# Which biaxial strain in the (10-10) plane gives NbMoN2 (P-3m1) the wanted volume per atom

For NbMoN2 (P-3m1), the biaxial strain in the (10-10) plane that gives a volume per atom of 10.228 Å³, within 0.030 Å³, is sought here with PBEsol in VASP. Calculations can be carried out only at the following settings: -1, 0, +1 and +2 %.

Starting at 0 %, the result is 10.181 Å³. Because stretching a crystal usually gives it more volume, a value that is too low indicates which side to search next. The choice is +2 %, giving 10.443 Å³. The target lies between the results at 0 % and +2 %, so the next run is at +1 %, between the two. It gives 10.311 Å³. Between the neighbouring settings 0 % and +1 % lies the target of 10.228 Å³, but neither result is within the tolerance. The nearest result belongs to 0 %, at 10.181 Å³. Interpolating linearly between the two gives about +0.4 % as the point where the target would be reached.